### Search over biaxial strain in the (001) plane for a wanted density of NaPN2 (I-42d)

At which biaxial strain in the (001) plane would the density of NaPN2 (I-42d) come to 3.103 g/cm³, within 0.006 g/cm³? This was determined by PET-OMAD-S calculations in UPET. The workflow allowed runs at 0, +1.5, +3 and +4.5 % and at no other settings.

At 0 %, the first run gave 3.142 g/cm³. The run left the value too high. As stretching a crystal usually lowers its density, the setting was moved to +1.5 %, and the result was 3.107 g/cm³. This value was accepted as within the tolerance, which ended the search.